### Selecting by mean nearest-neighbour distance among crystals of space group Pmmm

The task is to identify, from 11 crystals of space group Pmmm, a crystal whose mean nearest-neighbour distance equals 1.964 Å within 0.030 Å. I proceed candidate by candidate, calculating the mean nearest-neighbour distance with SevenNet-0 in SevenNet 0.13.0. I list here the mean atomic mass of the candidates, a quantity already available for all of them.

\begin{tabular}{lr}
\hline
candidate & mean atomic mass (u) \\
\hline
HfTiSi2O8 & 34 \\
MnNiPdPt & 104 \\
ZrNbO4 & 41 \\
Na3Ag3P2 & 57 \\
HfSi2GeO8 & 36 \\
NaZnHCl2 & 32 \\
Nb4CO3 & 54 \\
CoNiPtRu & 103 \\
YHfC4 & 53 \\
SiSn3O8 & 43 \\
MnCoNi2 & 58 \\
\hline
\end{tabular}

Earlier results for crystals of space group Pmmm show that those with a higher mean atomic mass mostly have a larger mean nearest-neighbour distance. I use this to guide the choice of the next candidate.

A first calculation, for HfSi2GeO8, gives 1.844 Å. Too low. The next choice is therefore SiSn3O8, with a higher mean atomic mass of 43 u. Its result is 1.967 Å. I stop here, since this crystal meets the target of 1.964 Å.